This section asks one question. What shear strain between [010] and [100] gives Al5GaSb6 (Pm) a band gap of 0.74 eV, within 0.01 eV? Runs with LDA in SIESTA settle it. The crystal structures had been relaxed with PBEsol before these calculations. The calculations can be done at 0, +1.12, +2.25 and +3.38 % only.

We start at 0 %. The result is 0.82 eV. The search started from an extreme setting. That run gave a value that was too high. All remaining settings therefore lie on one side. The next choice was +1.12 %, which gave 0.79 eV. A linear estimate from the last two runs points to about +3.0 %. We run the closest setting, +3.38 %, and get 0.69 eV. A straight line through the last two runs reaches the target at about +2.2 %. The nearest available setting is +2.25 %. It gives 0.74 eV. This is within the tolerance, and the search ends.